## Matching a desired shear modulus within a set of crystals of space group Cm that contain phosphorus

We wish to identify which of 10 crystals of space group Cm that contain phosphorus comes within 3.00 GPa of a shear modulus of 13.40 GPa. Each candidate is calculated separately in UPET 0.3.1 with PET-MAD-S 1.6. The following table gives the volume per atom for every candidate. These values were obtained in earlier calculations.

| candidate | volume per atom (Å³) |
|---|---|
| In4B2As3P3 | 21.345 |
| TaNb3As4P4 | 17.174 |
| In8SbAs6P | 28.809 |
| Al6SbAsP4 | 22.253 |
| Au4Pb2SbAsP2 | 24.498 |
| K4AgAuP2 | 27.834 |
| In4BiSbP2 | 30.827 |
| TaNbP2 | 15.946 |
| Ga7AsP6 | 20.562 |
| Al5SbAs3P | 23.614 |

Within crystals of space group Cm that contain phosphorus, earlier results show that the shear modulus is mostly lower when the volume per atom is larger. This observation guides the choice that follows.

The first candidate is In4B2As3P3, with a calculated shear modulus of 41.30 GPa.

We are above the target, so we look for a larger volume per atom. The choice falls on K4AgAuP2, with 27.834 Å³, which gives 11.32 GPa.

Its value matches the target of 13.40 GPa within the tolerance, so this crystal is the one we sought.